## Finding the biaxial strain in the (001) plane at which EuAl3Ga (I-4m2) attains a target mean nearest-neighbour distance

This section determines the biaxial strain in the (001) plane at which EuAl3Ga (I-4m2) has a mean nearest-neighbour distance of 2.772 Å, to within 0.001 Å, using SevenNet-l3i5 calculations in SevenNet 0.13.0. Only a fixed set of settings could be run, namely -2, -1, 0, +1 and +2 %.

My first calculation was made at 0 % and gave 2.765 Å.
It is known that stretching a crystal usually moves its atoms apart. Because the current value was too low, this pointed to +1 % as the next setting, and the run there gave 2.772 Å.
The result meets the target of 2.772 Å within the tolerance, which ended the search after two runs.